Which of 13 crystals that contain arsenic has an elastic constant C44 of 37 GPa, to within 2 GPa? I answer it with GFN1-xTB in tblite, one candidate after another.

The table below lists the mean nearest-neighbour distance of each candidate from earlier calculations.

```
candidate          mean nearest-neighbour distance (Å)
Ga2In3As4P (R3m)                                2.5136
Ga3AlAs4 (P-43m)                                2.4527
Al2GaAsP2 (I-4m2)                               2.3973
Al7As5P2 (R3m)                                  2.3967
Al4GaAs5 (I-4)                                  2.4238
AlGa7As6N2 (R3)                                 2.2234
AlGa2AsP2 (I-4m2)                               2.4277
AlB5As2P4 (P3m1)                                1.9662
Ga2AsP (P3m1)                                   2.4551
B4As2PN (P-42m)                                 1.8280
AlGa3TlAs5 (R3m)                                2.4964
Al2AsP (F-43m)                                  2.3885
Al3GaAs3P (R3m)                                 2.4109
```

The choice follows a trend from earlier results for crystals that contain arsenic: a larger mean nearest-neighbour distance mostly comes with a lower elastic constant C44.

First comes AlGa3TlAs5. Its elastic constant C44 is 19 GPa.

The value is too low. Next is Al3GaAs3P, with a smaller mean nearest-neighbour distance of 2.4109 Å, and it gives 27 GPa.

The linear estimate from the last two results points to a mean nearest-neighbour distance of about 2.3040 Å. AlGa7As6N2 is nearest among those left, with 2.2234 Å, and comes out at 36 GPa.

This meets the target 37 GPa within the tolerance, and the search ends with this crystal.